Runs at different values of the pressure were performed with PBEsol in Quantum ESPRESSO in order to bring the basal-plane lattice thermal conductivity at 300 K of Ca2PI (R-3m) to 6.08 W/(m K), within 0.50 W/(m K). Only the settings 0, 2, 4 and 8 GPa could be sampled in the runs.

The first calculation, at 0 GPa, gives 2.91 W/(m K). Since the value at the extreme setting used first was too low, the search was continued on the only remaining side, with 2 GPa. A value of 3.87 W/(m K) was obtained.

A linear estimate from the last two runs places the target at about 6.6 GPa. The calculation is therefore performed at 8 GPa, the closest available setting, and yields 7.22 W/(m K). With the target between the values obtained at 2 GPa and 8 GPa, the next run is placed at 4 GPa and gives 4.86 W/(m K). The results for 4 GPa and 8 GPa, two adjacent settings, lie on either side of 6.08 W/(m K), and both lie outside the tolerance. 8 GPa gives the closest value, 7.22 W/(m K). A linear estimate between the two results places the target at about 6.1 GPa.

All runs described above are listed in the following table in the order in which they were performed.

| pressure (GPa) | basal-plane lattice thermal conductivity at 300 K (W/(m K)) |
|---|---|
| 0 | 2.91 |
| 2 | 3.87 |
| 8 | 7.22 |
| 4 | 4.86 |